# Reaching a set band gap in Ga4In4Se7S (P3m1) by changing the biaxial strain in the (0001) plane

Target: a band gap of 1.06 eV for Ga4In4Se7S (P3m1), with a tolerance of 0.03 eV. We vary the biaxial strain in the (0001) plane and calculate each case with rSCAN in GPAW. We used structures already relaxed with r2SCAN+D3(BJ) and did not relax them again. Only -1.5, -0.75, 0, +0.75 and +1.5 % are possible settings for a run here.

Starting from 0 %, we obtain 0.92 eV. Too low, and with a single point the direction is unclear. A second run at +1.5 % gives 0.66 eV.

From the last two runs, a straight line gives about -0.81 %. Closest available is -0.75 %, which gives 1.07 eV. That lands within the tolerance around the target 1.06 eV, and we stop.